**HfWN2 (P-6m2): adjusting the pressure to reach a set volume per atom**

Using the unnamed code and PBEsol, we search for the pressure at which HfWN2 (P-6m2) reaches a volume per atom of 10.40 Å³ within 0.01 Å³. Calculations are available only at the following settings: 0, 2, 4 and 8 GPa.

A first calculation at 0 GPa returns 10.65 Å³. Physics tells us that pressure lowers the volume per atom. With the current value too high, the search moves to 4 GPa, which gives 10.51 Å³.

A straight line through the last two runs reaches the target at about 7.1 GPa. The nearest available setting is 8 GPa, which gives 10.39 Å³. Here the result meets the target within the tolerance, and the search is complete after three runs.